**Setting the volume per atom of MgCd4Te3Se2 (I-4m2) by strain along [110] under uniaxial stress**

The target is a volume per atom of 31.25 Å³ for MgCd4Te3Se2 (I-4m2), within 0.01 Å³. To find the strain along [110] under uniaxial stress that gives it, runs with PET-OMAD-S in UPET 0.3.1 were made. For this search, the permitted settings are -1.5, -0.75, 0, +0.75 and +1.5 % and no others.

A first run at +0.75 % results in 31.29 Å³. Because stretching a crystal usually gives it more volume, a value that is too high calls for a move toward 0 %. The run there gives 31.25 Å³. With this, the search is complete after two runs.